# Share of Br replaced by I as a control parameter for the mean nearest-neighbour distance of CsPbBr3 (cubic perovskite)

The share of Br replaced by I at which the mean nearest-neighbour distance of CsPbBr3 (cubic perovskite) reaches 3.434 Å, within 0.020 Å, was determined from PBE calculations performed with CP2K 2026.2. No runs are possible at settings other than 0, 33.3, 66.7 and 100 %.

The search was started at 33.3 %, where 3.309 Å was found. As the result fell short of the target and one run does not indicate the direction, a second calculation was performed at 0 %, yielding 3.266 Å. The result moved away from the target. A run at 100 %, on the other side, gave 3.487 Å. A linear estimate from the previous two runs suggests 76 %. Accordingly, 66.7 % was chosen as the nearest available setting, yielding 3.377 Å. The search ends without a suitable setting. The target of 3.434 Å lies between the results for the neighbouring settings 66.7 % and 100 %, but neither of them is within the tolerance. The closest result, 3.487 Å, is obtained with 100 %. Linear interpolation between the two results places the target at approximately 84 %.